## Finding the biaxial strain in the (001) plane that gives Al2CdTe2Se2 (C2) a set density

The task: find the biaxial strain in the (001) plane that gives Al2CdTe2Se2 (C2) a density of 4.71 g/cm³, within 0.02 g/cm³. We calculate with SevenNet-0 in SevenNet 0.13.0. Only a fixed set of settings is available: -3, -1.5, 0, +1.5 and +3 %.

We start at 0 %. The result is 4.62 g/cm³. Our current result is too low. Because stretching a crystal usually lowers its density, we choose -3 % next. That run gives 4.77 g/cm³. Fit a straight line to the last two points. It predicts the target at about -1.8 %. At -1.5 %, the nearest setting, we obtain 4.70 g/cm³. This meets the target of 4.71 g/cm³. The search ends.